## Which of the crystals of space group P2_13 meets the mean nearest-neighbour distance requirement

Among 10 crystals of space group P2_13, we look for one whose mean nearest-neighbour distance equals 2.6897 Å within 0.0090 Å. UPET calculates the mean nearest-neighbour distance at the PET-OMAD-S level for one candidate at a time. Each candidate's mean atomic mass is already known and appears below.

```
candidate  mean atomic mass (u)
ReSi                        107
TiSO                         32
AlRu                         64
PtSi                        112
AlCu                         45
NiAsS                        55
GaPd                         88
Ga2AsP                       61
PdSbS                        87
RhSn                        111
```

Earlier results show a trend within crystals of space group P2_13. A higher mean atomic mass mostly comes with a larger mean nearest-neighbour distance, which points to the next candidate.

We start with AlCu, which gives 2.4695 Å.

To raise the value, we pick a crystal with a higher mean atomic mass, PdSbS at 87 u. It gives 2.5105 Å.

The result falls short of the target. We move to a higher mean atomic mass and take RhSn (111 u), which yields 2.6860 Å.

That result matches the target within the tolerance, and this crystal is the one the search looks for.